The task: find the biaxial strain in the (110) plane at which the Fermi velocity of W (bcc) comes to 7.799 ×10⁵ m/s, within 0.010 ×10⁵ m/s. The runs use revPBE in SIESTA 5.4.2. For this search, the available settings are 0, +0.75, +1.5 and +2.25 %. Values in between cannot be calculated.

We start at 0 %. The result is 7.965 ×10⁵ m/s.

The first run used the setting at one end of the range. Its result was too high. Only settings on one side remain, so +1.5 % comes next. It gives 7.798 ×10⁵ m/s.

That is close enough to 7.799 ×10⁵ m/s. The search stops after two runs.